The target is a linear thermal expansion coefficient at 300 K of 19.56 ×10⁻⁶/K, with a tolerance of 0.80 ×10⁻⁶/K, and the candidates are 13 crystals of space group Pm-3m that contain selenium. Their linear thermal expansion coefficient at 300 K is calculated individually with PET-OMAD-S in UPET.

The following table lists the candidates together with their formation energy, taken from earlier calculations.

```json
[
  {"candidate": "K8Se3S", "formation energy (eV/atom)": -1.087},
  {"candidate": "Sc4SeS3", "formation energy (eV/atom)": -1.930},
  {"candidate": "Mg3PbSe4", "formation energy (eV/atom)": -0.982},
  {"candidate": "La4PSe3", "formation energy (eV/atom)": -1.808},
  {"candidate": "Sr4Te3Se", "formation energy (eV/atom)": -1.800},
  {"candidate": "La4SeS3", "formation energy (eV/atom)": -2.007},
  {"candidate": "Y4Se3S", "formation energy (eV/atom)": -1.920},
  {"candidate": "La3YSe4", "formation energy (eV/atom)": -1.851},
  {"candidate": "SrPb3Se4", "formation energy (eV/atom)": -0.925},
  {"candidate": "Sc4Se3S", "formation energy (eV/atom)": -1.765},
  {"candidate": "Y4SeS3", "formation energy (eV/atom)": -2.067},
  {"candidate": "Na8Se3S", "formation energy (eV/atom)": -1.045},
  {"candidate": "Li8SeS3", "formation energy (eV/atom)": -1.334}
]
```

In earlier results for crystals of space group Pm-3m that contain selenium, the formation energy and the linear thermal expansion coefficient at 300 K mostly rise together, a higher formation energy corresponding to a larger linear thermal expansion coefficient at 300 K. This trend directs the search.

The search begins with K8Se3S. Its linear thermal expansion coefficient at 300 K is 31.98 ×10⁻⁶/K.

Being above the target, the result points to a crystal with a lower formation energy. For Sr4Te3Se, with -1.800 eV/atom, the calculation gives 19.66 ×10⁻⁶/K.

This is the crystal that was looked for, and the search stops here.